A search among crystals of three elements for a chosen bulk modulus

The question was which of 12 crystals of three elements had a bulk modulus of 70 GPa, within 5 GPa. The bulk modulus was calculated with PET-OMAD-S in UPET 0.3.1, one candidate at a time.

For each candidate, the volume per atom was available from previous calculations, as the table shows.

| candidate | structure | volume per atom (Å³) |
|---|---|---|
| SiGe5C4 | Cm | 13.4 |
| TaWGe | P3m1 | 17.0 |
| Zn2CdS3 | I-4m2 | 20.9 |
| Zn2Al5Cu3 | Cm | 14.5 |
| SrAgP | P6_3/mmc | 22.5 |
| TaV2B6 | R-3m | 8.2 |
| Mg8SiSn3 | Pm-3m | 24.4 |
| Mg8Si3Sn | Pm-3m | 22.1 |
| GeSn2C | R3m | 21.6 |
| Sc4As3P | Pm-3m | 19.4 |
| Si2N2O | Cmc2_1 | 12.0 |
| Zr4AlCd | P-6m2 | 20.7 |

For crystals of three elements, earlier work had found that the bulk modulus tended to be lower when the volume per atom was larger. This served as a guide in choosing candidates. The first crystal calculated was SiGe5C4. Its bulk modulus came out at 119 GPa. The result exceeded the target, and a candidate with a larger volume per atom was chosen, TaWGe at 17.0 Å³. This gave 164 GPa. For TaWGe, the value moved away from the target rather than toward it. This showed that the volume per atom did not decide everything, and the search was continued. As the value was above the target, SrAgP was calculated next, having a larger volume per atom, 22.5 Å³. It gave 60 GPa. A straight line through the last two results put the target at a volume per atom of about 22.0 Å³. Of the candidates left, Mg8Si3Sn came nearest, at 22.1 Å³, and it gave 50 GPa. Contrary to the rule of thumb, Mg8Si3Sn gave a value further from the target. The volume per atom was thus not the only factor, and the search continued. As the value was below the target, Zr4AlCd was calculated next, having a smaller volume per atom, 20.7 Å³. It gave 97 GPa. A straight line through the two most recent results met the target at a volume per atom of about 21.5 Å³. Since GeSn2C came nearest with 21.6 Å³, it was taken next and gave 73 GPa. It was thus the crystal that had been looked for, with a result matching the target of 70 GPa.